Which of the crystals that contain potassium has the mean nearest-neighbour distance we want

We look for a crystal with a mean nearest-neighbour distance of 2.9377 Å, within 0.0700 Å, among 14 crystals that contain potassium, calculating one candidate after another with PBE+D3(BJ) in VASP. The table below gives the mean atomic mass, already known, for each of the candidates.

| candidate | structure | mean atomic mass (u) |
|---|---|---|
| KI3 | I4/mmm | 105 |
| KCuH2O2 | C2 | 23 |
| K2SeBr3Cl3 | R-3m | 56 |
| K4PbTeC | R3m | 72 |
| KNbCl6 | P2_1 | 43 |
| KInSn | half-Heusler | 91 |
| RbKBr2O8 | R3m | 34 |
| K4PbSeC | R3m | 65 |
| KH | rock salt | 20 |
| Rb3KSe2Br6Cl6 | R3m | 64 |
| K4SrSe2F2 | P4/mmm | 49 |
| KBH8O7 | P-1 | 10 |
| K2GeBr6 | P4/mnc | 70 |
| RbKSeBr3Cl3 | R3m | 61 |

The choice is guided by what earlier results show for crystals that contain potassium: those with a higher mean atomic mass mostly also have a larger mean nearest-neighbour distance. We start with RbKSeBr3Cl3, which gives 2.7110 Å. To bring the value up, the next choice has a higher mean atomic mass: K2GeBr6, at 70 u, giving 2.7130 Å. The last result is too low. Going to a higher mean atomic mass means KInSn, with 91 u, and its result is 3.1780 Å. A straight line through the last two points suggests a mean atomic mass near 80 u. Of those left, K4PbTeC (72 u) comes closest, and yields 2.9490 Å. With that result, the search has found its crystal, after four runs.